Calculations with PBEsol in Quantum ESPRESSO are used to identify which of 13 crystals of space group P4/mmm reaches a maximum zone-centre phonon frequency without LO shift of 270.55 cm⁻¹, within 20.00 cm⁻¹, by taking the candidates one at a time. Before the search begins, it helps to recall the volume per atom of each candidate, which earlier calculations have already provided. These values are given in the following table.

```
candidate   volume per atom (Å³)
YScN2                       12.8
AlTlF4                      14.0
CaLi4Se2I2                  26.1
Ag2PdBr4                    24.8
Al2PtRh                     13.7
K2PdF4                      18.0
ZrTiSn2O6                   12.9
SrPbF4                      16.5
BaSrHf2O6                   14.1
CuAg                        14.0
TiTaW2                      16.0
SrCaAsBr                    28.4
TiVCN                        9.1
```

For crystals of space group P4/mmm, earlier results suggest that the volume per atom and the maximum zone-centre phonon frequency without LO shift tend to move in opposite directions: a larger volume per atom mostly comes with a lower maximum zone-centre phonon frequency without LO shift. This guides the choice of candidates.

1. The search begins with Al2PtRh, which yields 389.64 cm⁻¹.
2. Being above the target, the result points toward a larger volume per atom, so we calculate K2PdF4 (18.0 Å³) and find 529.26 cm⁻¹.
3. Contrary to the rule of thumb, K2PdF4 takes us further from the target. The volume per atom evidently does not decide everything, and we carry on. Because the last value is too high, the next candidate should have a larger volume per atom. Ag2PdBr4, at 24.8 Å³, is chosen and yields 275.89 cm⁻¹.

With that, the search is over, since this crystal matches the target within the tolerance after three runs.